### Search over pressure for a chosen density of Mg4HfSiO8 (C2/m)

We want the pressure at which Mg4HfSiO8 (C2/m) has a density of 5.23 g/cm³, to within 0.02 g/cm³. To find it we run r2SCAN in VASP 6.6.1 at several settings. The setup allows runs at 0, 4, 8, 12 and 16 GPa and at nothing in between.

We start at 0 GPa and get 4.83 g/cm³.

The current result is too low. It helps to recall that pressure raises the density. Following that, we moved to 4 GPa, with a result of 4.94 g/cm³.

Fitting a straight line to the last two runs gives an estimate of about 14.5 GPa. We take 16 GPa, as close as we can get, and obtain 5.24 g/cm³.

This is within the tolerance, and the search is complete after three runs.